Finding the biaxial strain in the (001) plane that gives BaZr2PbO6 (Pmm2) a set volume per atom

VASP 6.6.1 calculations with LAK guide the search. The target is a volume per atom of 15.37 Å³ for BaZr2PbO6 (Pmm2), within 0.03 Å³. We vary the biaxial strain in the (001) plane. We can run the calculation only at 0, +1, +2 and +3 %.

The first run, at +3 %, gives 15.76 Å³. Our current result is too high. Because stretching a crystal usually gives it more volume, we choose +2 % next. That run gives 15.55 Å³. The last two runs give a linear estimate of about +1.1 %. We choose +1 %, the closest setting, and find 15.36 Å³. This meets the target of 15.37 Å³. The search ends.